The task is to find, among 8 crystals of three elements, one whose effective hole mass is 1.919 mₑ, within 0.070 mₑ. Candidates are calculated one after another with mBJ in VASP. Structural relaxation was done beforehand, with r2SCAN. From earlier calculations, the band gap of each candidate is already known:

```
candidate         band gap (eV)
NbAlO4 (Cmmm)               2.3
TlBO3 (R-3c)                2.1
WPb3O6 (Fm-3m)              1.2
Ga3InSb4 (P-43m)            0.5
GaIn5As6 (P31m)             0.7
NaCoO2 (R-3m)               4.0
TaAgN2 (R-3m)               1.6
MgCdO2 (Pmmn)               2.8
```

Earlier results for crystals of three elements point to a trend. A larger band gap mostly comes with a larger effective hole mass, so we pick candidates accordingly.

The first candidate is Ga3InSb4, with an effective hole mass of 0.085 mₑ. Because the result is too low, NbAlO4 is calculated next. Its band gap of 2.3 eV is larger, and it yields 1.942 mₑ. The value is within the tolerance, so the search ends with this crystal after two runs.